For ZnCdO2 (P3m1), the strain along [0001] under uniaxial stress is varied until the volume per atom is within 0.004 Å³ of 14.589 Å³. The runs use PET-OMat-S in UPET. Results can be obtained for -1.5, -0.75, 0, +0.75 and +1.5 %, and for no setting in between or beyond.

The initial run is at 0 %. It gives 14.631 Å³. The last result is too high. Given that stretching a crystal usually gives it more volume, the search moves to -0.75 %. This setting yields 14.608 Å³. The linear estimate from the last two runs is about -1.37 %. The closest setting that can be run is -1.5 %, and it gives 14.587 Å³. This run is within the tolerance. No further settings are tried.

The following table gives every run described above, in chronological order.

<table>
<tr><th>strain (%)</th><th>volume per atom (Å³)</th></tr>
<tr><td>0</td><td>14.631</td></tr>
<tr><td>-0.75</td><td>14.608</td></tr>
<tr><td>-1.5</td><td>14.587</td></tr>
</table>